### Searching over the isotropic strain to reach a target volume per atom for AlSb (zinc blende)

Our goal was a volume per atom of 29.27 Å³, within 0.20 Å³, for AlSb (zinc blende). The question was which isotropic strain gave this, and we found out by calculation with PBEsol in the unnamed plane-wave code. We restricted ourselves to -4.51, -2.18, -1.25, -0.68, 0 and +0.54 %, because no calculations could be carried out at any other setting.

We started at -0.68 % and got 28.58 Å³.

At this point the value was too low. We knew that a stretched lattice has more volume per atom, so we chose 0 % as the next setting, on the side that this pointed to. It gave 29.18 Å³.

Since this was close enough to the target of 29.27 Å³, no further runs were needed.